Finding the biaxial strain in the (0001) plane at which SnS2 (CdI2 type) has a desired in-plane stress

To establish the biaxial strain in the (0001) plane at which the in-plane stress of SnS2 (CdI2 type) equaled -2.65 GPa to within 0.20 GPa, a series of PBE+D3(BJ) calculations was run in VASP. Only the settings -1.6, -0.8, +0.8 and +1.6 % were available for the calculations.

A first calculation was performed at +0.8 % and yielded 1.14 GPa. Because more stretching needs more tensile stress and the last result was too high, the search proceeded to -0.8 %. This run gave -1.21 GPa. A linear estimate from the last two runs placed the target near -1.78 %. The run at -1.6 %, the closest available setting, yielded -2.52 GPa. The result was accordingly accepted as matching the target of -2.65 GPa, and the search was stopped.